The following question is considered: which of 16 films with (0001) faces has a surface energy of 0.641 J/m², within 0.090 J/m²? The surface energy is obtained with PBE in VASP, one candidate after another.

The mean nearest-neighbour distance of each candidate is known from earlier calculations and is listed in the table below.

```
candidate       crystal structure    film  mean nearest-neighbour distance (Å)
Ag3Au(0001)              P6_3/mmc   4.8 Å                                 2.93
TlMo3Te3(0001)             P6_3/m   4.6 Å                                 2.78
SrCd2P2(0001)               P-3m1   7.3 Å                                 2.71
Ag(0001)                 P6_3/mmc   7.3 Å                                 2.92
EuCd2As2(0001)              P-3m1  14.5 Å                                 2.79
AlCo2Si2(0001)              P-3m1   9.3 Å                                 2.32
Rh2S3(0001)                  R-3c   5.3 Å                                 2.24
TiNiO3(0001)                  R-3   4.6 Å                                 1.83
Mg3Au(0001)              P6_3/mmc  17.0 Å                                 2.77
Fe3Re(0001)              P6_3/mmc   8.1 Å                                 2.46
MnZn3(0001)              P6_3/mmc   4.3 Å                                 2.61
CoCu2(0001)                 P-3m1  19.0 Å                                 2.52
Cu(0001)                      hcp  10.6 Å                                 2.56
Ru(0001)                      hcp  10.7 Å                                 2.61
In2O3(0001)                  R-3c   9.8 Å                                 2.11
Rh(0001)                      hcp  13.2 Å                                 2.68
```

For films with (0001) faces, a larger mean nearest-neighbour distance has mostly been found to go with a lower surface energy in earlier results, and the choice of the next candidate is guided accordingly. As the first candidate, Mg3Au(0001) is taken. Its surface energy comes out as 0.871 J/m². A crystal with a larger mean nearest-neighbour distance is needed because the last value is too high. The choice falls on Ag(0001) (mean nearest-neighbour distance 2.92 Å), which gives 0.713 J/m². Since this value lies within the tolerance, the crystal is identified as the one that was sought, two runs having been made in all.